## Search for a wanted mean nearest-neighbour distance among crystals that contain molybdenum

Out of 12 crystals that contain molybdenum, one with a mean nearest-neighbour distance of 2.43 Å is wanted, within 0.03 Å. The mean nearest-neighbour distance of each candidate is calculated separately, with r2SCAN in the unnamed plane-wave code. The following table gives the mean atomic mass of every candidate. These values are known beforehand.

| candidate | structure | mean atomic mass (u) |
|---|---|---|
| Nb3Co7Mo3 | R3m | 75.32 |
| TiMo3 | Cmmm | 83.93 |
| WMo | CsCl type | 139.90 |
| TiMo2CN2 | P-6m2 | 46.63 |
| AgMo | R-3m | 101.91 |
| Al2W3Mo3 | R32 | 111.67 |
| WMoSi2Ge2 | Amm2 | 80.20 |
| Mo6SbS8 | R-3 | 63.60 |
| CrMo2N3 | Cmc2_1 | 47.65 |
| MgMoO4 | I4_1/a | 30.71 |
| RuWMo2 | Heusler | 119.20 |
| V3MoN4 | P-6m2 | 38.10 |

Earlier results for crystals that contain molybdenum show that those with a higher mean atomic mass mostly have a larger mean nearest-neighbour distance. This guides the choice of candidates.

1. Starting with WMoSi2Ge2, the calculated mean nearest-neighbour distance is 2.62 Å.
2. The result is above the target. We therefore move to a crystal with a lower mean atomic mass, namely Mo6SbS8 (63.60 u), which gives 2.43 Å.

With this result, the search for a crystal near 2.43 Å is complete.